Search over thickness of a film with (001) faces for TiGe2 (Fddd), target work function 4.01 eV within 0.01 eV, using PBE in CP2K 2026.2. Settings other than 4.4, 6.6, 8.7 and 10.9 Å cannot be run.

At 6.6 Å the result is 4.23 eV. The value is above target. One run does not show which way to go, so 8.7 Å is tried next, giving 4.24 eV. The step went the wrong way, so next is 4.4 Å on the other side: 4.01 eV. The target of 4.01 eV is met within tolerance, so the search stops here.

All runs above are tabulated here in order of execution.

```json
[
  {"thickness (Å)": 6.6, "work function (eV)": 4.23},
  {"thickness (Å)": 8.7, "work function (eV)": 4.24},
  {"thickness (Å)": 4.4, "work function (eV)": 4.01}
]
```